Finding the share of Li replaced by Ag that gives Li2PdH2 (I4/mmm) a chosen volume per atom

The question now is at which share of Li replaced by Ag the volume per atom of Li2PdH2 (I4/mmm) reaches 11.421 Å³, to within 0.070 Å³. I answer it with r2SCAN calculations in GPAW 26.7.0. Runs are possible at 0, 25, 50, 75 and 100 %, and at no other settings.

Starting at 50 %, I find 10.844 Å³. So far the result is too low, but one point alone does not show the direction. At 25 % I obtain 10.380 Å³.

From a straight line through the two latest points I estimate about 81 %. So I run at 75 %, the nearest setting available, and find 11.265 Å³. The last step went the right way but not far enough, so I go on to 100 %. This gives 11.629 Å³. The target 11.421 Å³ lies between the results for 75 % and 100 %, which are neighbouring settings, but neither is close enough. The nearer of the two is 75 %, with 11.265 Å³. A straight line between them would reach the target at about 86 %.

All the runs I went through are set out below in the order in which they were done.

| share replaced (%) | volume per atom (Å³) |
|---|---|
| 50 | 10.844 |
| 25 | 10.380 |
| 75 | 11.265 |
| 100 | 11.629 |